Using r2SCAN in VASP 6.6.1, we search for the biaxial strain in the (001) plane at which HfSiSn2O8 (Pmmm) has a volume per atom of 10.950 Å³, to within 0.040 Å³. Calculations are available only at -2, -1, 0, +1 and +2 %.

The first run, at +2 %, gives 11.585 Å³.

The value so far is too high. Since stretching a crystal usually gives it more volume, the next run used +1 %, which gave 11.396 Å³.

The linear estimate from the last two runs places the target near -1.4 %. We run at -1 %, the closest available setting, and obtain 11.022 Å³.

We continue in the same direction to -2 %, since the previous step did not go far enough. This gives 10.838 Å³.

Although 10.950 Å³ falls between the results for the adjacent settings -2 % and -1 %, neither lies within the tolerance. The closest result is 11.022 Å³, from -1 %. A linear estimate between the two places the target at about -1.4 %.